Among 15 crystals that contain chlorine, the aim was to find one whose effective electron mass is 0.23 mₑ, give or take 0.03 mₑ. Each candidate was calculated in turn with PBEsol, using the unnamed plane-wave code. Here are the band gaps of the candidates, as known from previous calculations:

| candidate | structure | band gap (eV) |
|---|---|---|
| K4BrCl3 | R-3m | 4.5 |
| Cs3KI2Cl2 | I4/mmm | 4.1 |
| K4I2BrCl | I4/mmm | 3.6 |
| Cs3Rb3I2BrCl3 | Cmm2 | 3.8 |
| Cs2InAgCl6 | Fm-3m | 0.8 |
| Ac4Br3ClO4 | I4mm | 4.0 |
| RbKAl2Cl8 | Cmmm | 3.6 |
| Cs2Ba2Br3Cl3 | Pmm2 | 4.2 |
| Cd3Br2Cl2F2 | Fmmm | 2.1 |
| Ca4Cl5F3 | Pm | 4.8 |
| Cs2CuBiCl6 | Fm-3m | 0.9 |
| CsRbPb2IBr2Cl3 | Pmm2 | 1.6 |
| Ca2Cl3F | Pmn2_1 | 4.6 |
| Th2BrN2Cl | P4mm | 2.3 |
| Tl2SnCl6 | Fm-3m | 2.3 |

I chose candidates with one trend in mind: in earlier results for crystals that contain chlorine, those with a larger band gap tend to have a larger effective electron mass. The first candidate was RbKAl2Cl8, with an effective electron mass of 0.48 mₑ. Being above the target, this pointed towards a smaller band gap, so I took Cd3Br2Cl2F2 next, with a band gap of 2.1 eV, and got 0.30 mₑ. A linear estimate based on the last two runs points to a band gap of about 1.5 eV, so I took CsRbPb2IBr2Cl3, whose band gap of 1.6 eV is the nearest remaining. It gave 0.24 mₑ. This crystal fits the target, so no further candidates needed checking.